Which of the crystals that contain iodine reaches the wanted elastic constant C11

Calculations with r2SCAN+D3(BJ) in VASP are used to find which of 11 crystals that contain iodine has an elastic constant C11 of 26.5 GPa. Candidates are taken one by one, and a deviation of up to 2.0 GPa is accepted.

Known values of the volume per atom, from earlier calculations, are listed for each candidate below.

```
candidate  structure  volume per atom (Å³)
AuI         P4_2/ncm                  32.4
HgI           I4/mmm                  35.9
MgI2       CdI2 type                  34.2
SI2           rutile                  38.0
SeI2          rutile                  42.0
Be2AsI          P3m1                  21.8
PI3             P6_3                  40.3
CuI         wurtzite                  26.7
SnI4           P-43m                  46.6
LiI         wurtzite                  32.0
La2GeI2         R-3m                  37.6
```

Earlier results for crystals that contain iodine show that those with a larger volume per atom mostly have a lower elastic constant C11. This guides the choice of the next candidate. The first candidate is SI2. Its elastic constant C11 comes out as 11.2 GPa. Since the value is too low, HgI is chosen next for its smaller volume per atom, 35.9 Å³. It gives 15.8 GPa. A straight line through the last two results reaches the target at a volume per atom near 31.0 Å³. Next is LiI, closest at 32.0 Å³, which gives 24.8 GPa. The result meets the target value 26.5 GPa. This crystal is the one sought, found after three runs.